### Matching a set density of states near the Fermi level across crystals of space group P4/mmm that contain tungsten

The question is which of 11 crystals of space group P4/mmm that contain tungsten has a density of states near the Fermi level of 0.93 states/eV per atom, within 0.02 states/eV per atom. The density of states near the Fermi level is calculated for one candidate at a time with PBE in FLEUR. Before these calculations, all structures were relaxed with PBEsol.

Already known for all candidates is the mean atomic mass. It appears in the table.

| candidate | mean atomic mass (u) |
|---|---|
| Ta3Al5W2 | 104.54 |
| WMo3 | 117.92 |
| CoNiW2 | 121.33 |
| Ta3Ru5W2 | 141.59 |
| Al2CoW | 74.18 |
| TiWN2 | 64.93 |
| TaCo6W | 89.80 |
| HfWN2 | 97.59 |
| ZrWN2 | 75.77 |
| CoPtW6 | 169.63 |
| TaWCN | 97.70 |

For crystals of space group P4/mmm that contain tungsten, the mean atomic mass and the density of states near the Fermi level tend to rise together. A higher mean atomic mass usually means a higher density of states near the Fermi level. The search uses this pattern.

1. Candidate one is TiWN2. The calculated value is 0.51 states/eV per atom.
2. The result falls short. Next comes WMo3, with a higher mean atomic mass of 117.92 u. The calculation gives 0.54 states/eV per atom.
3. The value is too low. The search moves to a higher mean atomic mass. For CoPtW6, with 169.63 u, the result is 0.92 states/eV per atom.

This crystal meets the target of 0.93 states/eV per atom. The search ends here.